Task: among 11 crystals of space group C2/m, find one with a maximum zone-centre phonon frequency without LO shift of 158 cm⁻¹, within 20 cm⁻¹. The maximum zone-centre phonon frequency without LO shift is calculated one candidate at a time with PET-OMat-S in UPET. Known from earlier calculations, the volume per atom values of the candidates are as follows.

```
candidate   volume per atom (Å³)
CsCu3S2                    19.85
Ta7NbC8                    11.25
Na3Li2Cl5                  20.71
Hf2TaNb2C5                 11.77
TaW2Mo2                    16.36
Hf6TaB7                    13.77
Bi3Sb4Br3                  35.23
Pb7Te6Se                   34.67
Sc5AlN6                    11.06
YSc4N5                     12.19
Hf2TiVO8                   11.63
```

Among crystals of space group C2/m, those with a larger volume per atom mostly have a lower maximum zone-centre phonon frequency without LO shift, according to earlier results. The choice follows that.

To begin, Hf2TaNb2C5 was calculated. It gives 665 cm⁻¹. Too high. A crystal with a larger volume per atom comes next: Bi3Sb4Br3, at 35.23 Å³. It gives 155 cm⁻¹. That matches 158 cm⁻¹ within the tolerance, so this is the crystal.